The question here is which of 16 crystals that contain hafnium has a Drude plasma energy of 3.226 eV, within 0.200 eV. The Drude plasma energy is calculated with PBEsol in VASP, for one candidate at a time.

As a starting point, the following table lists the volume per atom for each candidate, as known from earlier calculations.

```
candidate   structure  volume per atom (Å³)
HfTaN2          P-3m1                 11.15
Hf3CN2           Immm                 11.63
ZrHf2CN2       I4/mmm                 11.80
Hf2S         P6_3/mmc                 18.79
Hf2CN          P4/mmm                 11.76
Hf2TaC2N        P-3m1                 11.49
ZrHfTa2Si2       Fmm2                 16.95
Hf2TiSi3        P-3m1                 17.64
HfMoSi           Ima2                 16.02
Hf2CN           P-3m1                 11.82
ZrHfB2         P4/mmm                 14.05
HfNiRuSi2       I-4m2                 14.11
HfNbMo2C2        P3m1                 13.40
ZrHfTiN3         Imm2                 10.90
HfNi2Si2       I4/mmm                 13.23
HfCoNiSi2       I-4m2                 13.10
```

Earlier results for crystals that contain hafnium show that those with a larger volume per atom mostly have a lower Drude plasma energy. This guides the choice among the candidates.

The search starts with ZrHfTiN3, and the result is 7.418 eV.

Being too high, this points towards a larger volume per atom. The candidate ZrHfTa2Si2, with a volume per atom of 16.95 Å³, gives 3.991 eV.

Joining the last two results by a straight line suggests a volume per atom of about 18.30 Å³ for the target. Among the crystals not yet calculated, Hf2S, with 18.79 Å³, lies nearest, and its result is 3.197 eV.

That agrees with 3.226 eV within the tolerance, so this crystal is the one we were looking for.